Tuning the band gap of CaMg2HgO4 (R3m) through the pressure

The aim of this part of the work was to locate the pressure for which the band gap of CaMg2HgO4 (R3m) equals 1.98 eV within a tolerance of 0.02 eV. The calculations were carried out with r2SCAN+D3(BJ) in the unnamed code. Structural relaxation had been carried out separately with PBE+D3(BJ) before the properties were computed. Since runs are possible only at 0, 5, 10, 15 and 20 GPa, the answer is restricted to these values.

We began at 0 GPa, where the calculation yields 1.62 eV. The opening run used an extreme setting and fell short of the target. This left settings on only one side to test, so 5 GPa was tried next and yielded 1.74 eV. The straight line defined by the last two results crosses the target at approximately 15.0 GPa, so the next run was made at 15 GPa, the nearest available setting. It yields 1.92 eV. A straight line through the last two results reaches the target at about 18.3 GPa. The nearest available setting is 20 GPa, which gives 1.97 eV. The result is thus within the tolerance, and the search concluded after four runs in total.